### Candidate search for a given mean nearest-neighbour distance among crystals of space group P-6m2

Among 13 crystals of space group P-6m2, one with a mean nearest-neighbour distance of 2.5326 Å ± 0.0300 Å is sought. Each candidate is calculated in turn, using PET-OMAD-S in UPET. Known mean atomic mass for all candidates:

\begin{tabular}{lr}
\hline
candidate & mean atomic mass (u) \\
\hline
BaAgAs & 106.71 \\
Al3Ir & 68.29 \\
Ti2PBr & 51.65 \\
TaW2N3 & 98.44 \\
Ti6AlSiC4 & 32.53 \\
Pd3Sn & 109.49 \\
Ti6InPb & 76.15 \\
CsMg2TlCl6 & 59.86 \\
BaSrO2 & 64.24 \\
ZnCu3 & 64.00 \\
MgTiIn2N4 & 44.73 \\
NbCrAlC & 45.97 \\
Ag3Sb & 111.34 \\
\hline
\end{tabular}

The choice relies on earlier results for crystals of space group P-6m2: where the mean atomic mass is higher, the mean nearest-neighbour distance is mostly larger.

First candidate: BaSrO2. Its mean nearest-neighbour distance is 2.6165 Å.

Too high. Next is CsMg2TlCl6, with the lower mean atomic mass of 59.86 u, giving 2.6907 Å.

CsMg2TlCl6 moves the value away from the target. The rule of thumb fails here, and mean atomic mass is not the only factor. The search continues. A candidate with a lower mean atomic mass should bring the value down. The next one is MgTiIn2N4, whose mean atomic mass is 44.73 u, and it gives 2.0726 Å.

Linear estimate: target at mean atomic mass ≈ 55.99 u. The closest remaining candidate, Ti2PBr at 51.65 u, gives 2.5066 Å.

This is the crystal that was sought. The search ends.